We look for the strain along [0001] under uniaxial stress at which AlBN2 (R3m) has a mean nearest-neighbour distance of 1.641 Å. A result within 0.001 Å of this counts as a match. All runs use PET-MAD-S 1.6+D3(BJ) in UPET. Only the following settings are open to us for calculations: -0.5, 0, +0.5 and +1 %. Any answer must come from one of these.

To start, we run the calculation at 0 %. It gives 1.638 Å. At this point the result is too low. Here a basic fact helps us: stretching a crystal usually moves its atoms apart. Following it, we choose +1 % for the next run and obtain 1.644 Å. If we draw a straight line through the last two results, it meets the target at roughly +0.50 %. We take the closest available setting, +0.5 %, and get 1.641 Å. This is within the tolerance, so we stop. In total the search needed three runs.